Volume per atom of InAgTeS (I2_12_12_1) as a function of strain along [100] under uniaxial stress

For InAgTeS (I2_12_12_1), the strain along [100] under uniaxial stress that gives a volume per atom of 28.90 Å³ within 0.01 Å³ is determined with r2SCAN, using GPAW. The available settings are limited to -2, -1, 0, +1 and +2 %.

A first run is made at 0 % and gives 28.87 Å³. The value obtained so far is too low. Since stretching a crystal usually gives it more volume, +2 % was run next, and 28.99 Å³ was obtained. The target lies between the results at 0 % and +2 %, so +1 % is run next. It gives 28.94 Å³. Between the adjacent settings 0 % and +1 % the result passes 28.90 Å³, but neither run is within the tolerance. The search therefore ends with no setting found. 28.87 Å³, for 0 %, is the closest value, and a straight line between the two results reaches 28.90 Å³ at about +0.4 %.

The table below lists every run described above, in the order performed.

```
strain (%)  volume per atom (Å³)
0                          28.87
2                          28.99
1                          28.94
```